# Dependence of the density of ZrSiC2 (R3m) on biaxial strain in the (0001) plane

The question addressed is at which biaxial strain in the (0001) plane the density of ZrSiC2 (R3m) comes to 4.23 g/cm³, within 0.01 g/cm³. It is answered with PBE calculations in VASP. Runs are possible only at the following settings: 0, +1.5, +3 and +4.5 %.

The first run, at 0 %, gives 4.42 g/cm³. The value obtained so far is too high. Since stretching a crystal usually lowers its density, +3 % was run next, and 4.23 g/cm³ was obtained. The result is close enough to 4.23 g/cm³, so the search is ended. In total, two runs were made.